Among 13 films that contain nitrogen, a crystal with an ionisation energy of 3.49 eV is sought, within a tolerance of 0.20 eV. Each candidate is calculated in turn, with r2SCAN in the unnamed plane-wave code. The candidates and their mean nearest-neighbour distance, as obtained in earlier calculations, are as follows.

| candidate | crystal structure | film | mean nearest-neighbour distance (Å) |
|---|---|---|---|
| Ba3ZnN2O(110) | P4/mmm | 11.5 Å | 2.259 |
| Sn3N4(0001) | P6_3/m | 6.9 Å | 1.993 |
| YScInN3(11-20) | P3m1 | 8.4 Å | 2.191 |
| YSc2In2N5(010) | Imm2 | 9.2 Å | 2.263 |
| Sc3AlN4(11-20) | R-3m | 4.6 Å | 2.054 |
| Al2GaInN4(100) | I-4 | 6.8 Å | 1.860 |
| Zn2GaNO2(100) | Cmc2_1 | 4.8 Å | 1.897 |
| BN(110) | zinc blende | 7.6 Å | 1.510 |
| MgGa2SiN4(100) | I-42m | 11.4 Å | 1.820 |
| SiGeN2O(100) | P2_1 | 4.8 Å | 1.648 |
| MgGeN2(11-20) | P3m1 | 9.6 Å | 1.850 |
| YCN(010) | C2/m | 5.6 Å | 1.665 |
| InBPN(11-20) | P3m1 | 8.4 Å | 1.762 |

For films that contain nitrogen, previous results indicate that the ionisation energy is mostly lower when the mean nearest-neighbour distance is larger. This is used to order the candidates.

1. The first calculation, for MgGeN2(11-20), yielded 4.96 eV.
2. Too high. Following the rule of thumb, Sc3AlN4(11-20) was chosen next for its larger mean nearest-neighbour distance of 2.054 Å, and it gave 3.47 eV.

This identifies the crystal in question, and no further candidates were examined.